The aim is to find the pressure at which the lattice parameter c of BaZrAl2O6 (R32) reaches 13.15 Å within 0.02 Å. Each run uses SevenNet-l3i5 in SevenNet 0.13.0. Only the settings 0, 3, 6 and 12 GPa are available for calculation.

Starting at 0 GPa, the result is 13.26 Å. The last result was too high. The relevant physical fact is that pressure usually shortens the lattice parameters. Accordingly, 6 GPa was chosen next. This run gave 13.06 Å.

From a straight line through the last two results, the target lies at about 3.3 GPa. The next run is at 3 GPa and gives 13.16 Å. The target is met within the tolerance. The search ends with this run.